## Volume per atom of ZnHgTeS (Pmm2) as a function of biaxial strain in the (001) plane

The biaxial strain in the (001) plane is sought at which the volume per atom of ZnHgTeS (Pmm2) comes to 26.95 Å³, within 0.02 Å³. The volume per atom is calculated with PET-OMat-S+D3(BJ) in UPET. Runs can be made only at -0.8, 0, +0.8 and +1.6 %.

First result, at −0.8 %, is 26.67 Å³. The value so far is too low. Since stretching a crystal usually gives it more volume, the next setting is 0 %, on the side this indicates. It gives 26.83 Å³. By a straight line through the last two points, the target lies at about +0.60 %. Next run at +0.8 %, the nearest possible setting, gives 26.95 Å³. 26.95 Å³ at +0.8 % is within the tolerance. Search finished after three runs.